Below, 11 crystals that contain gallium are examined one at a time until one has a band gap within 0.100 eV of 1.366 eV. Each band gap is calculated with optB88-vdW in SIESTA. Before these calculations, all structures had been relaxed with PBEsol.

The mean atomic mass of each candidate is already known and is listed below.

| candidate | mean atomic mass (u) |
|---|---|
| Sc3GaN4 (Pmmm) | 32.58 |
| GaRh (P2_13) | 86.32 |
| AlGaO3 (Cm) | 28.94 |
| BaScGa8 (C2/m) | 74.01 |
| AlGa2Sb3 (Cm) | 88.62 |
| Ga2InP3 (Imm2) | 57.86 |
| GaInSbP (Cm) | 84.32 |
| Al2GaN3 (P3m1) | 27.62 |
| Sr6GaN5 (P6_3/mcm) | 55.46 |
| AlGaIn2Sb2As2 (Pc) | 89.96 |
| KScGa8 (C2/m) | 64.18 |

Among crystals that contain gallium, a higher mean atomic mass has mostly gone with a smaller band gap in earlier results. We use this to pick the next candidate.

First we calculate GaRh, which gives 0.000 eV.

Too low. Moving to a lower mean atomic mass, the search takes Ga2InP3, at 57.86 u, which returns 1.366 eV.

This is the crystal we were looking for, and the search ends here.